# Which strain along [001] under uniaxial stress gives LaScNb2O8 (I-4) the required volume per atom

The task is to find the strain along [001] under uniaxial stress at which the volume per atom of LaScNb2O8 (I-4) reaches 13.074 Å³, within 0.020 Å³. MACE-MPA-0 calculations in MACE provide the answer. We can run calculations only at -3, -1.5, 0, +1.5 and +3 %.

A first calculation at 0 % returns 12.979 Å³. The current result is too low, and stretching a crystal usually gives it more volume. The search therefore tries +1.5 % next and obtains 13.080 Å³. This lies within the tolerance around the target of 13.074 Å³, so the search stops after two runs. Interpolation places exactly 13.074 Å³ at about +1.41 %.